The biaxial strain in the (0001) plane at which WS2 (P6_3/mmc) attains a chosen minimum direct gap

We next determine the biaxial strain in the (0001) plane that gives WS2 (P6_3/mmc) a minimum direct gap of 1.63 eV, within 0.03 eV, through a series of PBE calculations in Quantum ESPRESSO. The geometries used throughout were relaxed beforehand with PBE+D3(BJ), a different method from the one used for the properties. Runs are available at 0, +1.5, +3 and +4.5 % and at no other settings.

A first run at 0 % returns 1.83 eV. Because the first run was already at a limit of the range and came out too high, the remaining choices all fall on one side. +1.5 % was next in line and produced 1.64 eV. This is within the tolerance of the target value, so the search ends here after two runs.